Finding the biaxial strain in the (111) plane for a target volume per atom in MnIrSb (half-Heusler)

At which biaxial strain in the (111) plane does the volume per atom of MnIrSb (half-Heusler) come to 19.181 Å³, within 0.020 Å³? This is answered with calculations in MACE, using MACE-MPA-0. Runs can be carried out at 0, +0.75, +1.5 and +2.25 % and at no other settings.

A first calculation at +1.5 % yields 19.338 Å³. The last value was too high. It is known that stretching a crystal usually gives it more volume. We therefore try 0 %. With this setting the result is 19.021 Å³.

Drawing a straight line through the last two results gives about +0.76 % for the target. The nearest setting available is +0.75 %. It yields 19.179 Å³. The result falls inside the tolerance. The search is complete.

The table below gives each run in turn. The sequence matches the order of the work.

| strain (%) | volume per atom (Å³) |
|---|---|
| 1.5 | 19.338 |
| 0 | 19.021 |
| 0.75 | 19.179 |